## Adjustment of strain along [001] under uniaxial stress to reach a set transverse strain for ZrHf3N4 (C2/m)

For ZrHf3N4 (C2/m), the strain along [001] under uniaxial stress giving a transverse strain of 0.6 %, to within 0.1 %, was sought through a series of calculations with PET-OMat-S in UPET. Calculations could be carried out only at -2, -1, +1 and +2 %.

A first calculation at +2 % yielded -0.6 %. The value so far was too low. Since a crystal that is stretched in one direction usually shrinks across it, the next run used +1 %, which gave -0.3 %.

The straight line through the two most recent results crossed the target near -2.0 %. At -2 %, the nearest available setting, the result was 0.6 %. The target was reached at -2 %, where the result was 0.6 %. In total, three runs were made.